The question is at which pressure the change in volume per atom of AlGaIn2O6 (R3) reaches -3.08 %, within 0.10 %. I answered it with PBE+D3 calculations in CP2K 2026.2. Any run would have to use one of 2, 4, 6 and 8 GPa.

Starting at 8 GPa, I got -3.98 %. Since the first run already used a setting at the end of the range, there was nowhere to go but back. Its value had been too low. I moved to 6 GPa. That run gives -3.06 %. That is within the tolerance, so the search stops here. An interpolation between the runs places exactly -3.08 % near 6.04 GPa.